Searching among crystals of space group R-3m for a given basal-plane lattice thermal conductivity at 300 K

Among 8 crystals of space group R-3m, which reaches a basal-plane lattice thermal conductivity at 300 K of 4 W/(m K) to within 1 W/(m K)? UPET calculations with PET-MAD-S 1.6, one candidate at a time, will tell. For all candidates, the mean atomic mass is known in advance:

```
candidate  mean atomic mass (u)
SiGe                       50.4
Sr2BrN                     67.3
Si3Ge3N8                   29.6
KYO2                       40.0
MgGeN2                     31.2
Ga3AlN4                    36.5
KLaO2                      52.5
KScO2                      29.0
```

Among crystals of space group R-3m, a higher mean atomic mass has mostly gone with a lower basal-plane lattice thermal conductivity at 300 K in earlier results, and the search uses this.

We start with KYO2 and obtain 9 W/(m K). Above the target. Next is SiGe, whose mean atomic mass is higher at 50.4 u, with a result of 65 W/(m K). SiGe breaks the rule of thumb: its result lies further from the target, so more than the mean atomic mass plays a part. Since that is too high, Sr2BrN, with a higher mean atomic mass of 67.3 u, is next. Result: 4 W/(m K). That is the crystal sought. Search complete after three runs.